I go through 9 crystals of space group I4/mcm one by one, calculating the basal-plane thermal expansion coefficient at 300 K with PET-OMAD-S in UPET, until one is within 1.00 ×10⁻⁶/K of 7.05 ×10⁻⁶/K.

For each candidate the shear modulus is already known from earlier calculations, as follows.

| candidate | shear modulus (GPa) |
|---|---|
| Hf2Si | 77.38 |
| BaZrO3 | 73.78 |
| KInSe2 | 12.48 |
| KInTe2 | 10.70 |
| Hf2Ge | 72.53 |
| KHF2 | 13.82 |
| CsInSe2 | 11.19 |
| Al2Cu | 35.32 |
| InTlTe2 | 12.92 |

I go by a trend from earlier results for crystals of space group I4/mcm: the ones with a higher shear modulus mostly have a smaller basal-plane thermal expansion coefficient at 300 K.

Run 1 is KHF2, giving 43.68 ×10⁻⁶/K. Since the value is too high, I pick Hf2Si, whose shear modulus is higher at 77.38 GPa. Result: 6.12 ×10⁻⁶/K. This is the crystal sought. Search finished after two runs.